I looked for the strain along [110] under uniaxial stress at which the mean nearest-neighbour distance of CrN (I4/mmm) comes to 2.0647 Å, within 0.0020 Å, using SevenNet-l3i5 in SevenNet. The available settings for runs are -2.4, -1.6, -0.8 and 0 %, and no others.

The first run, at 0 %, gives 2.0743 Å. The value so far is too high. Since stretching a crystal usually moves its atoms apart, the next run was -0.8 %, which gave 2.0643 Å. This meets the target of 2.0647 Å within the tolerance, and the search stops after two runs.